The question here is which share of O replaced by S gives ZnAg2SiO4 (Pc) a lattice parameter c of 10.1161 Å, within 0.0040 Å. It is answered by a series of r2SCAN calculations in VASP 6.6.1. Calculations are available only at the settings 0, 25, 62.5, 87.5 and 100 %.

Starting at 87.5 %, the calculation produces 10.1246 Å. The value is above the target, and one result alone does not indicate the direction to go. A second run at 62.5 % gives 10.1138 Å. This meets the target of 10.1161 Å within the tolerance, and the search concludes after two runs.